Which of 13 crystals that contain thallium has a longitudinal speed of sound of 1.899 km/s, within 0.090 km/s? The longitudinal speed of sound is calculated for one candidate at a time, with PET-MAD-S 1.6 in UPET 0.3.1.

The mean nearest-neighbour distance of every candidate is known from earlier calculations. We list them below.

```
candidate    structure  mean nearest-neighbour distance (Å)
TlPt5Pb         P4/mmm                                2.808
In3Tl5C6            Pm                                2.276
KTiTlF6           P3m1                                2.091
CsTlCl2          P-3m1                                3.309
Ga2Tl2SeS3          Pm                                2.478
TiTl2CdTe4       I-42m                                2.878
KTlCl2           P-3m1                                3.166
AlGa3TlP5          R3m                                2.383
NaTlGeF6         F-43m                                1.991
CsTlI2           P-3m1                                3.636
AlTlCu2SeS3         P1                                2.338
KTlI2            P-3m1                                3.534
KTlBr2           P-3m1                                3.318
```

Earlier results for crystals that contain thallium show a trend. Those with a larger mean nearest-neighbour distance mostly have a lower longitudinal speed of sound. We use this to guide the choice. The search begins with In3Tl5C6. Its longitudinal speed of sound is 3.833 km/s. The value exceeds the target. KTlBr2, whose mean nearest-neighbour distance is larger at 3.318 Å, is calculated next. It gives 2.390 km/s. Too high. A crystal with a larger mean nearest-neighbour distance is next. CsTlI2 has 3.636 Å and gives 1.961 km/s. This is the crystal we were looking for. No more candidates are needed.